### Finding, among crystals with the half-Heusler structure, a crystal that meets a required mean nearest-neighbour distance

The task is to find one of 10 crystals with the half-Heusler structure whose mean nearest-neighbour distance is 2.79 Å, within 0.02 Å. The mean nearest-neighbour distance is obtained from calculations with PBEsol in CP2K, made for a single candidate at a time.

For guidance we have the mean atomic mass of each candidate, which is known in advance and given in the following table.

```
candidate  mean atomic mass (u)
YNiBi                     118.9
NbCoSi                     60.0
ScPtSb                    120.6
LiZnN                      28.8
MnNiSb                     78.5
VCoSi                      46.0
TaFeSb                    119.5
ZrPdSn                    105.5
TiPtSi                     90.3
ScZnSb                     77.4
```

The candidates are chosen with a rule drawn from earlier results for crystals with the half-Heusler structure, in which those with a higher mean atomic mass have mostly shown a larger mean nearest-neighbour distance. The search starts with ZrPdSn, and the result is 2.76 Å. The value is below the target, and the next candidate is therefore YNiBi, whose mean atomic mass of 118.9 u is higher. Its result is 2.79 Å. The value lies within the tolerance, so this is the crystal the search was meant to find.